We searched for the pressure that gave ZrO2 (P4_2/nmc) a lattice parameter c of 5.09 Å, within 0.01 Å. The calculations used LDA in SIESTA 5.4.2. The available settings were 0, 2.5, 5 and 7.5 GPa. No others could be used.

First we tried 0 GPa. That gave 5.12 Å.
The current value was too high. The next step followed from the fact that pressure usually shortens the lattice parameters. We chose 5 GPa. It gave 5.06 Å.
A linear estimate put the target at about 2.5 GPa. The next run used 2.5 GPa, the nearest setting. Result: 5.09 Å.
That met the tolerance. The search was over after three runs.

The table shows each run in turn, from the first to the last.

| pressure (GPa) | c (Å) |
|---|---|
| 0 | 5.12 |
| 5 | 5.06 |
| 2.5 | 5.09 |